The task is to find, among 8 crystals that contain aluminium, one with a minimum direct gap of 0.575 eV within 0.100 eV. Candidates are calculated one by one with WC in Elk. Before these calculations, the structures had been relaxed with PBEsol. For each candidate, the mean atomic mass is already available:

<table>
<tr><th>candidate</th><th>structure</th><th>mean atomic mass (u)</th></tr>
<tr><td>Al2BAs3</td><td>I-4m2</td><td>48.26</td></tr>
<tr><td>Al2GaInP4</td><td>P3m1</td><td>45.30</td></tr>
<tr><td>YScAl2N4</td><td>P4mm</td><td>30.48</td></tr>
<tr><td>AlBN2</td><td>P-4m2</td><td>16.45</td></tr>
<tr><td>AlN</td><td>rock salt</td><td>20.49</td></tr>
<tr><td>ScAl2InN4</td><td>P4mm</td><td>33.72</td></tr>
<tr><td>Al2GaSb3</td><td>P3m1</td><td>81.49</td></tr>
<tr><td>InAlN2</td><td>P4/mmm</td><td>42.45</td></tr>
</table>

Earlier results for crystals that contain aluminium show that those with a higher mean atomic mass mostly have a smaller minimum direct gap. This guides the choice among the candidates. The first candidate is AlN, with a minimum direct gap of 5.629 eV. Too high, so the search moves to a higher mean atomic mass. The choice is Al2GaSb3, with 81.49 u, which gives 0.448 eV. This is too low, so the next candidate has a lower mean atomic mass: Al2BAs3, at 48.26 u. It gives 0.804 eV. The search ends without a match. From the results so far and the rule that guided the search, the wanted crystal should have a mean atomic mass between 48.26 u and 81.49 u, yet no untried candidate falls in that range. The closest result was 0.448 eV, for Al2GaSb3.